At which share of Sb replaced by Bi does the density of TaFeSb (half-Heusler) reach 12.483 g/cm³, within 0.090 g/cm³? This is determined here through PBEsol calculations in CP2K. The runs were restricted to 0, 25, 50, 75 and 100 %, and no other settings can be evaluated.

A first calculation is made at 100 %, with the result 13.362 g/cm³. An extreme setting was used for the first run, and the resulting value exceeded the target. The remaining settings all lie on one side of it. Of these, 75 % came next and gave 12.916 g/cm³.

A straight line through the last two runs reaches the target at about 51 %. The nearest available setting, 50 %, gives 12.453 g/cm³. The value is sufficiently close to the target of 12.483 g/cm³, and the search is complete after three runs.